The search looks for the share of In replaced by Al that brings the mean nearest-neighbour distance of GaIn2As3 (Imm2) to 2.477 Å within 0.004 Å, using MACE-MPA-0 calculations in MACE. Only the settings 0, 25, 50, 75 and 100 % are available for runs.

At 25 %, the first calculation gives 2.533 Å. The value is too high. With only one run the direction is unknown, so the next run probes 50 % and gives 2.507 Å. The last two runs give a linear estimate of about 79 %, so the next run is at 75 %, the nearest available setting. It gives 2.488 Å. A straight line through the last two runs reaches the target at about 89 %. The nearest available setting, 100 %, gives 2.477 Å. This is within the tolerance, so the search ends.